**Finding a specified band gap among crystals of space group R-3m**

Aim of this experiment: find, among 12 crystals of space group R-3m, one with a band gap of 1.22 eV (tolerance 0.20 eV). Method: GLLB-SC in GPAW 26.7.0, one candidate after the other. We took the crystal structures from an earlier relaxation with r2SCAN. The following table gives the known mean atomic mass of the candidates.

```
candidate  mean atomic mass (u)
HfZnN2                     68.0
TlBiSe2                   142.8
Sr2SeS                     71.6
MgCN2                      16.1
SiGe5N8                    35.9
CaCN2                      20.0
SrCN2                      31.9
Pb4TeSe3                  149.2
Ca2PI                      59.5
SrAs2C                     62.4
SrPbTe2                   137.5
BaCN2                      44.3
```

The choice is guided by earlier results for crystals of space group R-3m. In those, crystals with a higher mean atomic mass mostly show a smaller band gap.

The first candidate is SrAs2C. Its band gap comes out as 1.52 eV.

The value exceeds the target. A candidate with a higher mean atomic mass is Sr2SeS (71.6 u), and its result is 4.61 eV.

The result for Sr2SeS moved away from the target, against the rule of thumb. So the mean atomic mass is not all that counts. We continue the search. Since we are above the target, we move to a higher mean atomic mass. Pb4TeSe3, at 149.2 u, gives 1.13 eV.

This value matches the target of 1.22 eV, so the crystal is the one sought, and we stop here.